The question considered here is which of 14 crystals of space group P2_1 that contain germanium reaches a bulk modulus of 136 GPa to within 4 GPa. Calculations in SevenNet 0.13.0 with SevenNet-0 address it, candidate by candidate. Previous calculations have established the formation energy of each candidate. The table below presents these values.

```
candidate	formation energy (eV/atom)
TiGeN2O	-1.238
Ni2SiGe	-0.322
HfGeO4	-2.526
Mn2SiGe	-0.304
NiRuGe2	-0.327
PdRuGe2	-0.392
FeNiSiGe	-0.347
Ru2SiGe	-0.512
SiGeN2O	-1.139
Mg2SiGeN4	-0.919
Co2SiGe	-0.413
Fe2SiGe	-0.353
Re2SiGe	-0.112
SiGeO4	-2.246
```

As earlier results for crystals of space group P2_1 that contain germanium show, those with a higher formation energy mostly have a higher bulk modulus as well, and this relationship informs the order in which candidates are examined.

As the first candidate, FeNiSiGe is calculated, yielding a bulk modulus of 150 GPa. To lower the result, a candidate with a lower formation energy is selected, namely Ru2SiGe (-0.512 eV/atom). It yields 95 GPa. The straight line defined by the last two results reaches the target at a formation energy of approximately -0.389 eV/atom. The next calculation is therefore made for PdRuGe2, whose formation energy of -0.392 eV/atom is closest, and gives 95 GPa. To raise the result, a candidate with a higher formation energy is selected, namely Fe2SiGe (-0.353 eV/atom). It yields 138 GPa. The result matches the target of 136 GPa within the tolerance, so this crystal is identified as the one sought.